**Choice of pressure for a required lattice parameter c in ScAl3O6 (P-3m1)**

For ScAl3O6 (P-3m1), which pressure gives a lattice parameter c of 11.5487 Å within 0.0100 Å? Calculations with PET-MAD-S 1.6 in UPET 0.3.1 answer this. We can run at 0, 4, 8 and 12 GPa and at no other setting.

Run 1 at 8 GPa gives 11.4707 Å. It is known that pressure usually shortens the lattice parameters. The value is too low, so 0 GPa is the next setting. It gives 11.6209 Å. The last two points, joined by a straight line, hit the target near 3.8 GPa. Next run: 4 GPa. Result: 11.5430 Å. This falls within the tolerance, and the search is done.

The table gives every run described above, in order of execution.

| pressure (GPa) | c (Å) |
|---|---|
| 8 | 11.4707 |
| 0 | 11.6209 |
| 4 | 11.5430 |